## Finding the biaxial strain in the (001) plane that gives Mo4Te5Se3 (Pm) its wanted density

For Mo4Te5Se3 (Pm), we search for the biaxial strain in the (001) plane that brings the density to 7.63 g/cm³, within 0.02 g/cm³. Each run uses rev-vdW-DF2 in VASP 6.6.1. The available runs use -3, -2, -1 and 0 %, and nothing lies in between.

At -3 %, the first calculation yields 7.76 g/cm³.

So far the value is too high. We know that stretching a crystal usually lowers its density. This points to -2 % as the next setting, and it yields 7.64 g/cm³.

This lies within the tolerance, so the search stops after two runs.